## Candidates from crystals that contain tin with a target band gap

To find which of 14 crystals that contain tin reaches a band gap of 0.6 eV within 0.1 eV, the band gap is calculated for one candidate after another with TPSS in VASP 6.6.1. Before these calculations, all structures were relaxed with PBE.

Known values of mean atomic mass for the candidates:

```
candidate,structure,mean atomic mass (u)
HfSnPb2O6,R3m,80.76
Sr2HfSnO6,P4/mmm,56.84
GeSnTe4,Cmmm,116.96
LaIn2Sn,P4/mmm,121.81
NaLaSn2O6,P4/mmm,49.53
Li2In3Sn2Pb,Pmmm,100.37
Mn2CdFe4Sn,R-3m,70.55
AlCoRuSn,P4mm,76.42
Si14GeSn,P-4m2,36.53
MnSnS2,C2/m,59.44
Si2SnO6,C2,30.10
SnSiO4,P2_1,35.13
Sr2ZrSnO6,Amm2,48.12
Si3GeSnC3,Pmm2,38.95
```

The choice follows a trend seen in earlier results for crystals that contain tin: where the mean atomic mass is higher, the band gap is mostly smaller.

Run 1 is Mn2CdFe4Sn. Its band gap is 0.0 eV. The result falls short of the target. Next is a crystal with a lower mean atomic mass, Sr2HfSnO6 (56.84 u), which gives 2.6 eV. The straight line through the last two results reaches the target at a mean atomic mass of about 67.39 u, and MnSnS2 (59.44 u) is closest among those left. It gives 0.2 eV. The search ended without a match. The wanted crystal should have a mean atomic mass between 56.84 u and 59.44 u. None of the untried candidates lies in this interval. Closest: MnSnS2, with 0.2 eV.